Task: find the biaxial strain in the (0001) plane at which the Young's modulus of ZnSiN2 (R3m) reaches 224.62 GPa, within 0.90 GPa. Calculations use PBE+D3(BJ) in Quantum ESPRESSO 7.5. The run grid is fixed at -1.5, -0.75, 0, +0.75 and +1.5 %. Points between these settings cannot be run.

Run 1 at 0 % gives 233.57 GPa.

Too high, and one point cannot show the trend. Second run at -1.5 %: 242.61 GPa.

A linear estimate puts the target near +1.49 %. The run at +1.5 %, the nearest available, gives 224.07 GPa.

The target was 224.62 GPa. This result is within the tolerance, so the search stops.